# Search among tin-doped crystals for a specified substitution energy

A substitution energy of 5.40 eV, to within 0.20 eV, is sought among 12 tin-doped crystals. One candidate at a time is calculated with r2SCAN in VASP 6.6.1.

Earlier calculations have given the distance to the site's neighbours for every candidate. These values are collected below.

| candidate | crystal structure | defect | mean distance to neighbours (Å) |
|---|---|---|---|
| AlInAs2 | P-4m2 | Sn-doped, cell of 32 atoms | 2.707 |
| Al4GaInAs6 | C222 | Sn-doped, cell of 24 atoms | 2.628 |
| CoNi3Si8 | I4/mmm | Sn-doped, cell of 24 atoms | 2.446 |
| HfH2 | I4/mmm | Sn-doped, cell of 48 atoms | 2.390 |
| GaP | wurtzite | Sn-doped, cell of 36 atoms | 2.528 |
| LuVO4 | I4_1/a | Sn-doped, cell of 24 atoms | 2.277 |
| Zr3NbC4 | R-3m | Sn-doped, cell of 32 atoms | 2.341 |
| NiPdGe | P4/nmm | Sn-doped, cell of 24 atoms | 2.616 |
| GaInTe2 | R-3m | Sn-doped, cell of 28 atoms | 3.093 |
| HfTiN2 | P4/mmm | Sn-doped, cell of 32 atoms | 2.205 |
| Y3InN4 | R-3m | Sn-doped, cell of 32 atoms | 2.339 |
| NaLiGeTeO6 | R3 | Sn-doped, cell of 40 atoms | 2.063 |

For tin-doped crystals, a lower substitution energy has mostly been found together with a larger distance to the site's neighbours in earlier results, and candidates are chosen on this basis.

The first crystal calculated is Sn-doped LuVO4, with a substitution energy of 7.31 eV.

Since the result is too high, a larger distance to the site's neighbours is required. The candidate Sn-doped CoNi3Si8 (2.446 Å) gives 1.61 eV.

A straight line through the last two results puts the target at a distance to the site's neighbours of about 2.334 Å. Of the candidates left, Sn-doped Y3InN4 comes nearest, at 2.339 Å. It gives 5.25 eV.

This crystal is accordingly taken as the one that was looked for, and no further crystals are examined.